Which value of the share of N replaced by S gives SiGeN2O (P2_1) the required distance to the site's neighbours

We want the share of N replaced by S that brings the distance to the site's neighbours of SiGeN2O (P2_1) to 2.2997 Å, with a tolerance of 0.0020 Å. To find it, we run calculations with PBEsol in VASP 6.6.1 at several settings. The available settings are limited to 0, 8.33, 12.5 and 25 %.

As a starting point we take 0 %, which gives 1.7934 Å.
We began at one end of the range and got a value below the target. The search can only continue in one direction now. Trying 12.5 % gives 2.3006 Å.
That is within the tolerance of the target, so no further runs are needed.